The task: find among 11 films with (11-20) faces one whose ionisation energy is 5.731 eV, within 0.090 eV. I worked through the candidates one at a time with PBEsol in VASP 6.6.1.

Earlier calculations already give the band gap of each candidate, and I have collected them in the table below.

| candidate | crystal structure | film | band gap (eV) |
|---|---|---|---|
| YScAlN3(11-20) | P3m1 | 9.5 Å | 0.90 |
| AlGaAsN(11-20) | P3m1 | 3.5 Å | 2.18 |
| InAgSe2(11-20) | P3m1 | 4.3 Å | 1.75 |
| MgZnCd2S4(11-20) | P3m1 | 10.0 Å | 2.08 |
| Hf2SN2(11-20) | P6_3/mmc | 5.3 Å | 1.37 |
| Ga2In2SbAs3(11-20) | R3m | 8.5 Å | 0.92 |
| ZnGeO3(11-20) | R-3 | 10.0 Å | 1.86 |
| KNaF2(11-20) | R-3m | 3.5 Å | 5.04 |
| SnPb4TeSe4(11-20) | R3m | 8.7 Å | 0.76 |
| AlGaIn2Sb4(11-20) | P3m1 | 4.5 Å | 1.36 |
| RbGdSe2(11-20) | R-3m | 6.3 Å | 0.85 |

To pick the next candidate, I leaned on a pattern seen in earlier results for films with (11-20) faces: where the band gap is larger, the ionisation energy is mostly higher as well.

I started with MgZnCd2S4(11-20), which gives 6.028 eV. That is too high, so next comes a crystal with a smaller band gap: ZnGeO3(11-20), with 1.86 eV. It gives 7.333 eV. The rule of thumb failed for ZnGeO3(11-20), whose result moved away from the target. So the band gap is only part of the picture, and I continued. Since the value is too high, I chose SnPb4TeSe4(11-20), with a band gap of 0.76 eV, which is smaller. The result is 4.586 eV. Fitting a straight line to the last two results suggests a band gap of about 1.22 eV. The nearest remaining candidate, AlGaIn2Sb4(11-20) with 1.36 eV, gives 5.143 eV. The result is below the target, so I picked InAgSe2(11-20), whose band gap is larger at 1.75 eV. It gives 5.680 eV. That meets the target of 5.731 eV, so this crystal is the one.